# Matching a target bulk modulus within crystals of space group Cm that contain phosphorus

Candidates from 15 crystals of space group Cm that contain phosphorus are calculated one by one with MACE-MPA-0 in MACE 0.3.16 until one has a bulk modulus of 45 GPa within 2 GPa. Values of formation energy for all candidates, taken from earlier calculations, are as follows.

```json
[
  {"candidate": "Ga3SbPN", "formation energy (eV/atom)": -0.1514},
  {"candidate": "GaIn2As2P", "formation energy (eV/atom)": -0.2752},
  {"candidate": "AlIn3SbAsP2", "formation energy (eV/atom)": -0.2406},
  {"candidate": "Al2Ga4P3N3", "formation energy (eV/atom)": -0.4659},
  {"candidate": "Ga2In6SbAsP6", "formation energy (eV/atom)": -0.2378},
  {"candidate": "Al3AsPN", "formation energy (eV/atom)": -0.6128},
  {"candidate": "Al3GaSbAs2P", "formation energy (eV/atom)": -0.3794},
  {"candidate": "Al2Ga6As7P", "formation energy (eV/atom)": -0.3962},
  {"candidate": "In4Sb2AsP", "formation energy (eV/atom)": -0.1443},
  {"candidate": "Al8In2As5P5", "formation energy (eV/atom)": -0.4800},
  {"candidate": "AlIn4As2P3", "formation energy (eV/atom)": -0.2996},
  {"candidate": "TaNb3As2P2", "formation energy (eV/atom)": -0.7781},
  {"candidate": "Ga3InP4", "formation energy (eV/atom)": -0.3532},
  {"candidate": "Al4Ga2InAs6P", "formation energy (eV/atom)": -0.4149},
  {"candidate": "Ga3In3As5P", "formation energy (eV/atom)": -0.2699}
]
```

The choice uses the trend found earlier for crystals of space group Cm that contain phosphorus: a higher formation energy mostly comes with a lower bulk modulus.

1. First, Ga2In6SbAsP6 is calculated, giving 63 GPa.
2. This is too high, so a crystal with a higher formation energy follows: Ga3SbPN (-0.1514 eV/atom), which gives 59 GPa.
3. Since the result is too high, we turn to a higher formation energy and take In4Sb2AsP (-0.1443 eV/atom). It gives 46 GPa.

This result is within tolerance of the target, so this is the crystal sought.